Among 13 crystals of four elements, I want the one whose effective hole mass comes to 0.9 mₑ within 0.1 mₑ. The effective hole mass is calculated with r2SCAN in VASP 6.6.1, candidate by candidate.

Table of band gap for the candidates, taken from earlier calculations:

```
candidate,band gap (eV)
TaCu3Se2S2 (Cmm2),1.886
KLaTi2O6 (Pmm2),2.234
RbSn2N3O12 (R-3),3.265
Mg3Zn2Hg3S8 (C2/m),1.875
LuCuSeS (I4_1md),1.265
SiGeSn4O8 (P3m1),1.440
Hf2SiGeO8 (Imm2),3.156
Ga4SbAsP2 (Cm),0.455
TaSn2BiO6 (R-3),2.208
Y2Tl2S3O (Pm),1.701
SrCaZn4P4 (C2/m),1.101
Zn2P3C2N (Cc),1.163
CsScNb2O7 (P4/mmm),1.473
```

My choice follows earlier results for crystals of four elements, in which a larger band gap mostly came with a larger effective hole mass.

1. I begin with CsScNb2O7 and get 1.4 mₑ.
2. That is above the target. I move to a smaller band gap and take SrCaZn4P4 (1.101 eV), which gives 0.2 mₑ.
3. Drawing a straight line through the last two points, I expect the target near a band gap of 1.318 eV. I take LuCuSeS (1.265 eV) and get 0.7 mₑ.
4. Below target, so I go to SiGeSn4O8, with a larger band gap of 1.440 eV, and get 0.9 mₑ.

It matches 0.9 mₑ within the tolerance, so this is the crystal I wanted.